# Which of the crystals that contain oxygen has the wanted band gap

This entry searches 16 crystals that contain oxygen for one whose band gap is 3.4 eV to within 0.2 eV. Candidates are calculated one after another with PBEsol+D3, using GPAW 26.7.0. Before these calculations, each structure was relaxed with r2SCAN.

The following table lists the candidates with the mean atomic mass of each, taken as known.

```
candidate   structure  mean atomic mass (u)
ZnSiO3            R3c                    28
MgZn2CdO4        Amm2                    41
Mg3CuO4         Pm-3m                    25
Na2Si2O5         Ccc2                    20
CdO          P4_2/mnm                    64
GeO2           P3_121                    35
CaZn5O6          P3m1                    39
SnO2         P4_2/mnm                    50
Sr2MgGe2O7    P-42_1m                    38
MgO         rock salt                    20
Zn3CdO4         P-4m2                    47
SnO2         I4_1/amd                    50
MgCdO2           P3m1                    42
KAlSiO4          P31c                    23
SrTe2O6          Cmcm                    49
Mg3ZnSi2O8       R-3m                    23
```

The choice is guided by earlier results for crystals that contain oxygen, in which the band gap mostly falls as the mean atomic mass rises. The calculation for MgO, the first candidate, yields a band gap of 4.8 eV. To bring the result down, a crystal with a higher mean atomic mass is needed, and ZnSiO3, with a mean atomic mass of 28 u, gives 3.7 eV. As the result is too high, the search moves to a higher mean atomic mass and takes GeO2 (35 u), which comes out at 3.5 eV. With this the result falls inside the tolerance, which identifies the crystal that was looked for.